### Screening crystals of space group P6_3/mmc by maximum zone-centre phonon frequency without LO shift

Goal: a maximum zone-centre phonon frequency without LO shift of 356 cm⁻¹, within 10 cm⁻¹, among 10 crystals of space group P6_3/mmc. Method: PET-MAD-S 1.6 in UPET, applied to one candidate after another.

For each candidate, earlier calculations provide the mean nearest-neighbour distance. These values are collected below.

```
candidate	mean nearest-neighbour distance (Å)
Li2MgSb	2.76
LiBeAs	2.41
LiBeSb	2.62
Zr2RuC	2.44
Nb2BP	2.36
BeAgAs	2.46
BaIn2P2	2.77
LaAl3C3	2.14
LiBeBi	2.68
CdPd2	2.76
```

Earlier results on crystals of space group P6_3/mmc help here. Where the mean nearest-neighbour distance is larger, the maximum zone-centre phonon frequency without LO shift is mostly lower. The next candidate is chosen on this basis. First candidate: BeAgAs, with a maximum zone-centre phonon frequency without LO shift of 582 cm⁻¹. We are above the target. We pick a crystal with a larger mean nearest-neighbour distance. That is BaIn2P2, with 2.77 Å, and it gives 270 cm⁻¹. Drawing a straight line through the last two results gives about 2.68 Å for the mean nearest-neighbour distance. Of those left, LiBeBi (2.68 Å) is nearest: 491 cm⁻¹. Above the target, so we move to a larger mean nearest-neighbour distance. Li2MgSb (2.76 Å) yields 360 cm⁻¹. This crystal is the one sought. The search took four runs.